Out of 13 crystals that contain iodine, one with a density of 3.735 g/cm³ is sought, within 0.100 g/cm³. Each candidate is calculated in turn with PBEsol in VASP. The mean atomic mass is already known for every candidate:

\begin{tabular}{lr}
\hline
candidate & mean atomic mass (u) \\
\hline
Ba2SbI (P3m1) & 130.8 \\
KScI2N2 (P4/mbm) & 61.0 \\
Ca2Mg2As2IBr (Pmm2) & 60.7 \\
NaInICl (P4/mmm) & 75.0 \\
Ca6As2I3Br3 (P-4m2) & 72.2 \\
Ca2SbI (P3m1) & 82.2 \\
KNaI2O8 (R-3m) & 37.0 \\
Sr2I2O (Cmmm) & 89.0 \\
CsRbIBr (I4/mmm) & 106.3 \\
AgS4I (I4\_1/a) & 60.5 \\
Li2ICl (P4/mmm) & 44.1 \\
AuSbAsI (R3m) & 130.1 \\
Ba2AgIO6 (Fm-3m) & 60.5 \\
\hline
\end{tabular}

For crystals that contain iodine, earlier results show that the density is mostly higher where the mean atomic mass is higher. This helps in choosing which candidate to try.

The search starts with KNaI2O8, which gives 3.607 g/cm³. Too low. The search moves to a higher mean atomic mass and takes Li2ICl (44.1 u). Its result is 3.397 g/cm³. This is against the rule of thumb: Li2ICl lies further from the target. Other factors besides the mean atomic mass matter. The search continues. Since the value is too low, AgS4I is chosen next for its higher mean atomic mass, 60.5 u. It gives 3.809 g/cm³. This crystal is the one that was looked for, and the search ends after three runs.